Finding the biaxial strain in the (010) plane at which YTaO4 (P2/c) reaches a set effective hole mass

At which biaxial strain in the (010) plane does the effective hole mass of YTaO4 (P2/c) reach 2.032 mₑ, within 0.008 mₑ? LDA calculations in VASP answer this. All calculations use structures previously relaxed with PBE. Only the settings -1, 0, +1 and +2 % can be computed.

Starting at 0 %, the value is 1.984 mₑ.

The value lies below the target. With one point the direction is unknown, so a second run follows at -1 %, giving 2.027 mₑ. The result lies close enough to 2.032 mₑ, within the tolerance, and the search is complete.